In this protocol the formation energy of 11 crystals that contain molybdenum is calculated one crystal after the other with PBE+D3(BJ) in VASP until one of them reaches -0.333 eV/atom within 0.020 eV/atom. Earlier calculations provide the volume per atom for every candidate, and these values are collected in the table below.

| candidate | structure | volume per atom (Å³) |
|---|---|---|
| NbWMo2O8 | P1 | 11.64 |
| ReMo2S6 | P3m1 | 17.14 |
| TaMoTe2Se2 | P-6m2 | 22.39 |
| WMo3Se4S4 | Pm | 18.59 |
| NbMoSe4 | Pmmn | 20.30 |
| Mo2Sn2SeS7 | P3m1 | 19.81 |
| TiMoTe2Se2 | Pm | 22.43 |
| NbMo3Se8 | Imm2 | 19.97 |
| TiVMo2Te8 | Pm | 23.96 |
| TiWMo2Se8 | Pm | 20.35 |
| Mo2SeS3 | P2/m | 17.89 |

The choice of candidate follows a trend seen in earlier results for crystals that contain molybdenum: where the volume per atom is larger, the formation energy is mostly higher as well.

We begin with ReMo2S6, and the calculation gives -0.791 eV/atom.

To raise the value toward the target, a crystal with a larger volume per atom is chosen next: TiWMo2Se8, at 20.35 Å³, which gives -0.625 eV/atom.

Since the result lies below the target, we turn to a crystal with a larger volume per atom, namely TiMoTe2Se2 at 22.43 Å³. It gives -0.560 eV/atom.

The result is below the target, so we continue with TiVMo2Te8, a candidate with a larger volume per atom (23.96 Å³), and obtain -0.342 eV/atom.

With this value inside the tolerance, the crystal sought has been found, and the search ends after four runs.